Using GPAW 26.7.0 with PBEsol, we search for the biaxial strain in the (001) plane at which TaW4 (C2/m) has a density of 19.27 g/cm³, to within 0.05 g/cm³. Runs can be done at -2.4, -1.2, 0, +1.2 and +2.4 %, but not at any setting in between or beyond.

At -2.4 %, the first result is 19.49 g/cm³. So far the value is too high. Since stretching a crystal usually lowers its density, the next setting to try is -1.2 %, which gives 19.27 g/cm³. That is close enough to the target of 19.27 g/cm³, so the search ends after two runs.